A screen of crystals of space group F222 by bulk modulus

To find a crystal with a bulk modulus of 26.7 GPa, within 5.0 GPa, candidates from a set of 13 crystals of space group F222 are calculated one by one. The calculations use PET-OMat-S in UPET.

Listed below is the formation energy for each candidate, known from calculations carried out earlier.

| candidate | formation energy (eV/atom) |
|---|---|
| ScVSi4 | −0.352 |
| Mg2ZnCd2Ni | −0.119 |
| ScNbSi4 | −0.450 |
| TaNbSi4 | −0.511 |
| VSiGe | −0.284 |
| VMoSi2Ge2 | −0.259 |
| ZrNbSi4 | −0.535 |
| ZnCdAs4 | −0.063 |
| ZnCdBi4 | 0.123 |
| HfTiSi2Ge2 | −0.429 |
| ZrWSi4 | −0.381 |
| TiTaSi4 | −0.517 |
| HfNbSi4 | −0.503 |

Among crystals of space group F222, earlier results suggest that the bulk modulus mostly falls as the formation energy rises. The search uses this to choose the next candidate.

For the first candidate, VMoSi2Ge2, the calculation gives 163.2 GPa. Too high, so the next choice is ZnCdAs4, whose formation energy is higher (−0.063 eV/atom). The result is 37.1 GPa. The last result is too high, so a crystal with a higher formation energy is next: ZnCdBi4, whose formation energy is 0.123 eV/atom. It gives 27.0 GPa. The search stops here, since this crystal is the one that was looked for.